We had 11 films that contain scandium and wanted one with a density of states near the Fermi level of 0.544 states/eV per atom, give or take 0.030 states/eV per atom. Each candidate took its own PBEsol calculation in SIESTA 5.4.2, one after the other. From earlier calculations we already had the mean nearest-neighbour distance of each candidate, listed below.

```
candidate	crystal structure	film	mean nearest-neighbour distance (Å)
ScHf3(10-10)	–	11 Å, Sc at the surface	3.05
LiScAg2(110)	–	10 Å, Li at the surface	2.79
LuScPCl(11-20)	R3m	5.7 Å	2.58
ScHf2(11-20)	–	10 Å, Sc at the surface	3.01
LaScAg2(110)	–	10 Å, La at the surface	2.90
LaMg2ScGa2(110)	–	9 Å, La at the surface	2.74
Sc2Pb(10-10)	–	9 Å, Sc at the surface	2.99
Lu2ScAg3(110)	–	7 Å, Lu at the surface	2.88
ScAg(110)	CsCl type	4.8 Å	2.77
ScZn2Ag3(110)	–	7 Å, Zn at the surface	2.73
ScInCu2(110)	Heusler	4.5 Å	2.66
```

Among films that contain scandium, earlier results showed a larger mean nearest-neighbour distance mostly going with a higher density of states near the Fermi level, and that guided which candidate we picked. We picked ScHf3(10-10) to start with, and it came out at 1.115 states/eV per atom. That was too high, so the next crystal had a smaller mean nearest-neighbour distance. It was LiScAg2(110), with 2.79 Å, and it gave 0.548 states/eV per atom. So this was the crystal we had been looking for.